The aim is to find which of 16 crystals of four elements has a density of 7.7 g/cm³, to within 0.1 g/cm³. The density is calculated for one candidate at a time with Stillinger-Weber in LAMMPS.

For each candidate, the mean atomic mass is known in advance:

```
candidate    structure  mean atomic mass (u)
ZnCd3TeSe3        P3m1                 95.89
Cd4HgTe3Se2        R3m                119.10
Zn6CdHgSe8          Cm                 83.57
Zn4TeSe2S           P1                 72.39
Zn3CdTe2Se2       P3m1                 90.21
Cd4HgTe4Se          P1                123.96
Zn3CdTe2Se2         Pm                 90.21
Cd3HgTeS3           Cm                 95.20
Cd2HgSe2S         P3m1                102.57
Cd4Hg2Se3S3       P3m1                 98.66
Zn2Cd2TeSe3       Fmm2                 90.01
CdHg4Te4Se         I-4                150.41
ZnCd2HgTe4          Pm                125.15
ZnHg3Te2S2          Cm                123.31
CdHgSeS         P222_1                106.01
Zn2Cd4Se3S3       P3m1                 76.12
```

Among crystals of four elements, a higher mean atomic mass has mostly gone with a higher density in earlier results. The search uses this to pick the next candidate. Zn4TeSe2S is tried first and gives 5.1 g/cm³. This is too low, so a crystal with a higher mean atomic mass is tried next: ZnCd2HgTe4, whose mean atomic mass is 125.15 u. It gives 6.4 g/cm³. The result falls short of the target, so a crystal with a higher mean atomic mass is needed. CdHg4Te4Se, with 150.41 u, gives 7.7 g/cm³. This is the crystal that matches 7.7 g/cm³, so the search finishes here.